Which of 10 crystals of space group R-3c that contain oxygen has an elastic constant C13 of 37.9 GPa, within 4.0 GPa? The elastic constant C13 is calculated for one candidate at a time with PBEsol in VASP 6.6.1. The following values of mean nearest-neighbour distance come from earlier calculations on the candidates.

| candidate | mean nearest-neighbour distance (Å) |
|---|---|
| ScBO3 | 1.5312 |
| Ga2O3 | 1.9317 |
| SO3 | 1.6787 |
| AlInO3 | 1.9435 |
| NaNO3 | 1.4878 |
| LuBO3 | 1.5533 |
| LiNO3 | 1.4346 |
| CaCO3 | 1.5057 |
| CdGeO3 | 1.9738 |
| SeO3 | 1.8291 |

Among crystals of space group R-3c that contain oxygen, a larger mean nearest-neighbour distance has mostly gone with a higher elastic constant C13 in earlier results, and the search uses this as a guide.

For the first candidate, NaNO3, the result is 18.6 GPa. The result is below the target. The next candidate, LuBO3, has a larger mean nearest-neighbour distance of 1.5533 Å and gives 111.2 GPa. A straight line through the last two results puts the target at a mean nearest-neighbour distance of about 1.5015 Å. Among the crystals left, CaCO3 comes nearest, at 1.5057 Å, and gives 59.8 GPa. The search ended without a match. Judging by the results so far and the rule that guided the search, the wanted crystal should have a mean nearest-neighbour distance between 1.4878 Å and 1.5057 Å, but none of the untried candidates falls in that range. The closest result was that of NaNO3, at 18.6 GPa.